The question is which of 15 crystals of three elements has a minimum direct gap of 1.383 eV, within 0.100 eV. The minimum direct gap is calculated with HSE06 in PySCF, one candidate at a time. The input structures had been relaxed with PBEsol. Each candidate has a known mean atomic mass. These values are listed here.

```
candidate,structure,mean atomic mass (u)
Cd2HgSe3,I-4m2,110.39
Cs3BrCl2,Immm,91.59
Cd2TeS,P3m1,96.12
LaAlS3,I-4m2,52.41
GaAlP2,P-4m2,39.66
AlIn3Sb4,P3m1,107.31
CsRbH2,P4/mmm,55.10
AlIn3P4,P3m1,61.92
Zn2SeS,P3m1,60.45
Zn2CdTe3,P3m1,104.33
VCu3Te4,P-43m,94.00
GeSnSe4,I-4,84.54
Sc2GaN3,P-3m1,33.61
NaLiTe,P4/nmm,52.51
InAlSb2,Pmn2_1,96.33
```

Among crystals of three elements, a higher mean atomic mass usually goes with a smaller minimum direct gap. The search uses this to pick the next candidate.

For Cd2TeS, the first candidate, the minimum direct gap is 0.683 eV.

This lies below the target. Next is Cs3BrCl2, whose mean atomic mass is lower, at 91.59 u. Its result is 5.806 eV.

The result is above the target. The next candidate should have a higher mean atomic mass. That is VCu3Te4, at 94.00 u, which gives 1.389 eV.

This crystal reaches 1.383 eV within the tolerance. The search stops here.